To identify a crystal with a formation energy of −2.55 eV/atom (tolerance 0.09 eV/atom) among 12 crystals that contain strontium, PBEsol calculations were run in VASP 6.6.1 for one candidate at a time.

Previously calculated values of the volume per atom for the candidates are summarised below.

| candidate | volume per atom (Å³) |
|---|---|
| BaSrNb2O6 (Fm-3m) | 13.24 |
| Sr2ZrSnO6 (I4/m) | 13.51 |
| Sr3PbO (Pm-3m) | 26.92 |
| Sr2TaAlO6 (C2/m) | 11.76 |
| Sr3CaTi2Pb2O12 (P-4) | 13.00 |
| SrAl2Ge2 (P-3m1) | 22.69 |
| SrCaZrPtO6 (Pmmm) | 13.03 |
| Sr4Au4Bi2AsP (Imm2) | 26.38 |
| SrHf2SnO6 (P4/mmm) | 13.73 |
| BaSrHgSb2 (P3m1) | 34.53 |
| Sr2Mg3As2O2 (I4/mmm) | 18.46 |
| Sr3BPO3 (P6_3/mmc) | 18.72 |

Among crystals that contain strontium, earlier results showed that the formation energy was mostly higher where the volume per atom was larger, and candidates were chosen accordingly.

For SrCaZrPtO6, the first crystal calculated, the result was −2.42 eV/atom.

As the last result was too high, the search moved to a smaller volume per atom and took Sr2TaAlO6 (11.76 Å³), giving −3.20 eV/atom.

Since the value fell short of the target, the next candidate had a larger volume per atom. This was Sr3CaTi2Pb2O12 (13.00 Å³), which gave −2.51 eV/atom.

This matched the target of −2.55 eV/atom within the tolerance, so this crystal was the one being looked for.